For TaWMo2C4 (P3m1), the pressure is to be found at which the density equals 11.937 g/cm³ to within 0.007 g/cm³. The question is answered by calculations with MACE-MPA-0, using MACE 0.3.16. No settings other than 0, 1.5, 3 and 4.5 GPa were considered in the calculations.

The first run, at 1.5 GPa, gives 11.889 g/cm³.
The next run used 3 GPa, which gave 11.935 g/cm³. This setting was chosen on the side indicated by physics, since pressure raises the density and the preceding value was too low.
The target 11.937 g/cm³ is thereby reached within the tolerance, and no further runs were made.